**Pressure and the density of LuH2 (fluorite)**

Task: find the pressure at which LuH2 (fluorite) has a density of 9.682 g/cm³ (tolerance 0.040 g/cm³). Method: PBE, in CP2K. Only the settings 0, 2, 4 and 8 GPa are available for calculation.

First run, at 0 GPa: 9.333 g/cm³.
Result so far: too low. Known relation: pressure raises the density. Next setting accordingly: 4 GPa. Value: 9.708 g/cm³.
That meets the target of 9.682 g/cm³ within the tolerance, so no further run is needed.